Searching among films with (11-20) faces for a chosen ionisation energy

Our question is which of 8 films with (11-20) faces has an ionisation energy of 4.926 eV, allowing a tolerance of 0.060 eV. We calculate the ionisation energy with PBEsol in the unnamed plane-wave code, one candidate after another.

The band gap of each candidate is already known from earlier calculations, and the table below lists it.

```
candidate        crystal structure    film  band gap (eV)
NaNbO3(11-20)                  R3c   8.2 Å           2.86
ZrZnN2(11-20)                 P3m1   6.5 Å           2.14
Mg3P2(11-20)                 P-3m1   8.3 Å           0.91
LiAlO2(11-20)                 R-3m  11.2 Å           3.62
GaInSbAs(11-20)               P3m1   6.4 Å           0.65
NaAuSe(11-20)             P6_3/mmc   4.4 Å           0.48
LiCuBrCl(11-20)               P3m1   7.8 Å           2.39
SrMg2As2(11-20)              P-3m1   4.4 Å           1.40
```

Earlier work on films with (11-20) faces shows a trend that helps here, since a larger band gap tends to come with a higher ionisation energy. Following this trend, we can pick the next candidate more sensibly.

1. For NaAuSe(11-20), the first candidate, the result is 3.621 eV.
2. That falls short of the target, so we move to a larger band gap and calculate ZrZnN2(11-20) (2.14 eV). The result is 4.487 eV.
3. From a linear estimate based on the last two results, the target lies at a band gap of about 2.98 eV. Among those left, NaNbO3(11-20) is nearest (2.86 eV) and gives 7.157 eV.
4. A linear estimate from the last two results gives a band gap of about 2.26 eV. The closest remaining candidate is LiCuBrCl(11-20), at 2.39 eV. The result is 5.311 eV.

This is where the search finishes, and it finishes without finding the crystal we wanted. From what we have learned so far, and following the rule behind the search, its band gap ought to fall between 2.14 eV and 2.39 eV. None of the remaining candidates has a band gap in that interval, so no further runs are needed. For reference, the best result came from LiCuBrCl(11-20), at 5.311 eV.